We seek, among 13 crystals that contain nitrogen, a crystal whose density equals 5.97 g/cm³ to within 0.30 g/cm³, calculating the density of each candidate in turn with UPET using PET-OMat-S. Listed below is the known mean atomic mass of each candidate crystal.

| candidate | structure | mean atomic mass (u) |
|---|---|---|
| Ti3CN2 | P-3m1 | 31 |
| ZrHf4N5 | I4/mmm | 88 |
| Y3ZrN4 | Cmmm | 52 |
| Hf4CN3 | Cmmm | 96 |
| HfW2SnN4O4 | Cm | 65 |
| AlGa2Sb2N | Imm2 | 71 |
| AlIn6As2N5 | R3m | 67 |
| Sc3AlN4 | Pm-3m | 27 |
| In7As2P3N2 | Imm2 | 77 |
| ScTaN2 | P6_3/mmc | 63 |
| Hf3TiNb2N6 | P-3m1 | 71 |
| Ta2CN | Imm2 | 97 |
| ZrHfN2 | P2/m | 74 |

Earlier results for crystals that contain nitrogen show that those with a higher mean atomic mass mostly have a higher density, and this trend guided the choice of candidates.

The search starts with ZrHfN2, for which the calculation gives 10.39 g/cm³.

The value lies above the target, which points to a candidate whose mean atomic mass is lower. For Y3ZrN4, with 52 u, the result is 6.18 g/cm³.

As this result meets the target within the tolerance, this crystal is the one being looked for, and the search was complete after two runs.